We want the biaxial strain in the (001) plane at which MgPb3O4 (I4mm) has a minimum direct gap of 2.97 eV, give or take 0.01 eV, and find it with HSEsol in VASP. Before these calculations, all structures had been relaxed using rev-vdW-DF2. We can run calculations at 0, +0.75, +1.5 and +2.25 % and at no other settings.

The search begins with a run at 0 %, giving 3.15 eV.

The first run used the setting at one end of the range, and its value came out too high. That leaves only the settings on one side, so +0.75 % is tried next. It gives 3.09 eV.

From a straight line through the last two runs, the target should lie near +2.25 %. A run at +2.25 %, the nearest setting on offer, gives 2.97 eV.

That is within the tolerance, and the search is complete.

For reference, all runs are set out here in chronological order.

```
strain (%),minimum direct gap (eV)
0,3.15
0.75,3.09
2.25,2.97
```